We determine, through calculations with PBE+D3(BJ) in GPAW, the biaxial strain in the (0001) plane at which the mean nearest-neighbour distance of W3MoSe4S4 (P3m1) equals 2.4480 Å within 0.0009 Å. Runs were possible at -3, -2, -1 and 0 % and at no other settings, which limits the question to these points.

We begin at 0 %, which yields 2.4595 Å.
The value so far was too high. Because stretching a crystal usually moves its atoms apart, the next run used −1 %, which gave 2.4533 Å.
A linear estimate from the last two runs points to about −1.9 %, so we run at −2 %, the closest available setting, and obtain 2.4476 Å.
This lies within the tolerance, so the search ends here.